# Finding the biaxial strain in the (110) plane that gives SrTiO3 (cubic perovskite) the wanted minimum direct gap

Question: at which biaxial strain in the (110) plane does SrTiO3 (cubic perovskite) reach a minimum direct gap of 1.959 eV, to within 0.010 eV? The answer comes from PBEsol calculations run in Quantum ESPRESSO 7.5. Keep in mind that results exist only at 0, +0.8, +1.6 and +2.4 %.

We start at 0 %, which gives 2.194 eV. An extreme setting was tried first. The value there is too high. Only one direction is left open. Setting +0.8 % is run next. It yields 2.119 eV. The last two points, joined by a straight line, hit the target at about +2.51 %. At +2.4 %, the nearest setting on offer, the result is 1.959 eV. That counts as a match for the target, and the search ends here after three runs.